Using MACE with MACE-MPA-0, we search for the biaxial strain in the (111) plane at which the density of Mg4SiPbO8 (F-43m) equals 4.715 g/cm³ within 0.009 g/cm³. Calculations can only be run at the following settings: 0, +1, +2 and +3 %.

A first run at 0 % yields 4.901 g/cm³. Our value is too high. It is known that stretching a crystal usually lowers its density, so the search continues with +1 %. This gives 4.836 g/cm³. A linear estimate from the last two runs puts the target at about +2.9 %. The nearest setting we can use is +3 %, giving 4.711 g/cm³. This result is close enough to the target, so no further runs are needed.